Selecting a crystal by electron affinity from films with (10-10) faces

An electron affinity of 3.841 eV, within 0.090 eV, is the target for a search among 13 films with (10-10) faces. The calculations use LDA in Quantum ESPRESSO 7.5, one candidate after another. Earlier calculations give the band gap of each candidate:

| candidate | crystal structure | film | band gap (eV) |
|---|---|---|---|
| CdSe(10-10) | wurtzite | 3.7 Å | 1.621 |
| GaAs(10-10) | – | 10 Å, As at the surface | 0.947 |
| RbFeMo2O8(10-10) | P-3m1 | 9.7 Å | 0.505 |
| Al2GaInO6(10-10) | P-3m1 | 10.9 Å | 1.706 |
| Al4As3N(10-10) | – | 14 Å, N at the surface | 0.931 |
| NbSiC2(10-10) | P6_3mc | 5.5 Å | 0.000 |
| ZnS(10-10) | wurtzite | 9.7 Å | 2.268 |
| SiGe3(10-10) | P6_3mc | 6.8 Å, H-capped | 0.984 |
| InN(10-10) | wurtzite | 12.2 Å | 0.220 |
| ScAlN2(10-10) | R-3m | 3.5 Å | 1.634 |
| SiC(10-10) | wurtzite | 13.3 Å, H-capped | 2.458 |
| AlAs(10-10) | – | 14 Å, As at the surface | 1.378 |
| AlInS3(10-10) | P6_3/mmc | 6.8 Å | 0.932 |

The search is guided by a trend seen in earlier results for films with (10-10) faces: where the band gap is larger, the electron affinity is mostly smaller.

The calculation for RbFeMo2O8(10-10) comes first and yields 4.729 eV. To lower the result, a crystal with a larger band gap is taken: AlAs(10-10) (1.378 eV). Its result is 4.124 eV. By a linear estimate, the target lies at a band gap of about 1.786 eV. The next candidate is Al2GaInO6(10-10), nearest at 1.706 eV, with a result of 4.474 eV. The result for Al2GaInO6(10-10) moved away from the target, against the rule of thumb, so the band gap is not all that counts. To lower the result, a crystal with a larger band gap is taken: ZnS(10-10) (2.268 eV). Its result is 3.801 eV. This is the crystal that was looked for, and the search stops here.